Our target is a band gap of 4.0 eV for Ge3N4 (P6_3/m), with a tolerance of 0.1 eV. The quantity to vary is the share of Ge replaced by Si. Calculations are done with PBE in the unnamed code. Runs are possible only at the settings 0, 33.3, 66.7, 83.3 and 100 %.

We begin at 100 %. The result is 4.3 eV. The first setting lies at the end of the range. Its value is too high. So the search continues on the one side that is left, with 66.7 %. This gives 3.5 eV. From the last two points, a straight line predicts the target at roughly 88 %. We choose 83.3 %, which is closest. The result is 3.9 eV. The value matches the target within the tolerance. The search is complete after three runs.